## Which of the crystals that contain tin has the wanted density of states near the Fermi level

Among 12 crystals that contain tin, the aim is one with a density of states near the Fermi level of 0.78 states/eV per atom, within 0.03 states/eV per atom. Candidates are calculated one after another with r2SCAN+rVV10 in VASP 6.6.1. The crystal structures had been relaxed with rev-vdW-DF2 before these calculations.

The table gives the known mean atomic mass of each candidate.

| candidate | structure | mean atomic mass (u) |
|---|---|---|
| ReSnTe4 | P3m1 | 136 |
| WSnTe3Se | P3m1 | 127 |
| FeSnS3 | R3m | 54 |
| ZnHgSn2O4 | P4mm | 71 |
| Al4SnC2 | R3m | 36 |
| Zn2SnTe2Se | P3m1 | 97 |
| Ti2Ge2SnC | P3m1 | 62 |
| Sc2SnTe4 | R-3m | 103 |
| MnSnS3 | R3m | 54 |
| ReSnSe4 | P-6m2 | 103 |
| ReSnTe3Se | P3m1 | 128 |
| LiSn2C4 | Amm2 | 42 |

For crystals that contain tin, earlier results show a higher density of states near the Fermi level mostly in those with a higher mean atomic mass. The search follows this. The first candidate is ZnHgSn2O4, with a density of states near the Fermi level of 0.05 states/eV per atom. Too low. I moved to a higher mean atomic mass with ReSnTe4 (136 u), which gives 0.81 states/eV per atom. The target is met by ReSnTe4, with 0.81 states/eV per atom, after two runs in total.